Finding the biaxial strain in the (001) plane that gives Ge5Sn (C2/m) its target volume per atom

This memo tracks a search: for Ge5Sn (C2/m), what biaxial strain in the (001) plane brings the volume per atom to 25.587 Å³ within 0.030 Å³? Each run uses GFN1-xTB in tblite 0.8.0. For this study, runs are limited to -1, -0.5, 0, +0.5 and +1 %, with nothing in between.

At 0 %, the first result is 25.473 Å³. So far the result is too low. We know that stretching a crystal usually gives it more volume, so that points to +0.5 % as the next setting. It gives 25.608 Å³. Close enough to the target of 25.587 Å³, so we are done after two runs.